The question is which of 12 crystals that contain gallium has a maximum zone-centre phonon frequency without LO shift of 472 cm⁻¹, within 20 cm⁻¹. The maximum zone-centre phonon frequency without LO shift was calculated for one candidate at a time, with PET-OMat-S in UPET. For each candidate, the mean nearest-neighbour distance from earlier calculations is as follows.

| candidate | structure | mean nearest-neighbour distance (Å) |
|---|---|---|
| LuGa2Pt | P4/mmm | 2.8893 |
| Ga3Sb2As4P | R3m | 2.5282 |
| Zr2GaSi3 | C2/m | 2.6022 |
| Mn6Ga2CN | P4/mmm | 2.0436 |
| Ca2GaCuSe4 | I-42m | 2.5689 |
| SrAlGaS4 | P4/nbm | 2.4041 |
| LiGa | Fd-3m | 2.6967 |
| Ga5InAs2P4 | Cm | 2.4212 |
| Ga2SbAs | R3m | 2.5438 |
| TiGa | P4/mmm | 2.8112 |
| GaAuSe2 | P-3m1 | 2.7390 |
| Sc7GaN8 | C2/m | 2.2340 |

For crystals that contain gallium, previous results indicate that the mean nearest-neighbour distance and the maximum zone-centre phonon frequency without LO shift tend to move in opposite directions: where the mean nearest-neighbour distance is larger, the maximum zone-centre phonon frequency without LO shift is mostly lower. This informs the order of candidates. For the first candidate, Ga5InAs2P4, the maximum zone-centre phonon frequency without LO shift comes out as 354 cm⁻¹. Since the result is below the target, I chose a crystal with a smaller mean nearest-neighbour distance, namely Sc7GaN8 (2.2340 Å), which gave 633 cm⁻¹. Draw a straight line through the last two points. It reaches the target at a mean nearest-neighbour distance of roughly 2.3420 Å. SrAlGaS4, at 2.4041 Å, is the closest match left. It gives 469 cm⁻¹. SrAlGaS4 meets the target with 469 cm⁻¹, after three runs.